Screening crystals of three elements by mean nearest-neighbour distance

Using r2SCAN in VASP 6.6.1, we calculate the mean nearest-neighbour distance of 13 crystals of three elements one after the other until one of them comes within 0.050 Å of 2.309 Å.

Below are the candidates together with their known mean atomic mass.

```
candidate,structure,mean atomic mass (u)
Ba2AuSb,Heusler,148
Cd3TeSe2,P2/m,104
WMo2N3,P6_3/mmc,70
Zr2TeN2,P6_3/mmc,68
TiPdGe,P4/nmm,76
Al2BiSb,R3m,96
Cd3Te2S,I4/mmm,104
AlB3N4,P6_3mc,14
VNiSb,half-Heusler,77
In3Tl5C6,Pm,103
ZnCd3Te4,Pm,114
CaCu2O4,I4_1/a,33
CsTlBr3,Fm-3m,115
```

Among crystals of three elements, a higher mean atomic mass mostly goes with a larger mean nearest-neighbour distance, according to earlier results. This guided which candidate to try next.

We start with Ba2AuSb, which gives 3.579 Å. To bring the value down, we take Zr2TeN2, which has a lower mean atomic mass (68 u). This gives 2.348 Å. That matches the target of 2.309 Å, and the search stops after two runs.